How to find the pressure that gives Li3Sb (P6_3/mmc) a wanted mean nearest-neighbour distance

At which pressure does the mean nearest-neighbour distance of Li3Sb (P6_3/mmc) reach 2.5921 Å, within 0.0060 Å? We answer this with calculations using r2SCAN in GPAW. Runs are available at 0, 1.5, 3 and 4.5 GPa and at no other settings.

Our starting point is 0 GPa, which gives 2.7107 Å.

A value that is too high can be corrected with some basic physics: pressure usually brings the atoms closer together. So we move to 3 GPa. This gives 2.6260 Å.

A straight line through the last two runs reaches the target at about 4.2 GPa. The nearest available setting is 4.5 GPa, which gives 2.5922 Å.

That result is close enough to 2.5921 Å, and we can stop.